This search goes through 10 crystals of space group P-4m2 looking for a density of states near the Fermi level of 0.95 states/eV per atom, within 0.02 states/eV per atom. We run PBEsol in GPAW on one candidate at a time.

The table below collects the volume per atom of each candidate, taken from earlier calculations.

| candidate | volume per atom (Å³) |
|---|---|
| Ca2Si3Pb3 | 23.15 |
| Sr3Hf3In2C2 | 22.59 |
| Y2AgAuSb4 | 23.26 |
| FeCo3Cu3W | 11.41 |
| GeSnPb2 | 34.51 |
| HfSiSe4 | 22.10 |
| B2SbN | 11.72 |
| ZnCuO2 | 11.54 |
| Ge3Pb | 26.98 |
| CrAl2FeGe2 | 14.59 |

In earlier results for crystals of space group P-4m2, those with a larger volume per atom have tended to show a lower density of states near the Fermi level, and we use that to choose the next candidate.

First up is GeSnPb2, with a density of states near the Fermi level of 0.19 states/eV per atom. Too low. Going to a smaller volume per atom, we tried FeCo3Cu3W (11.41 Å³) and got 0.95 states/eV per atom. This is the one we were looking for, found after two runs.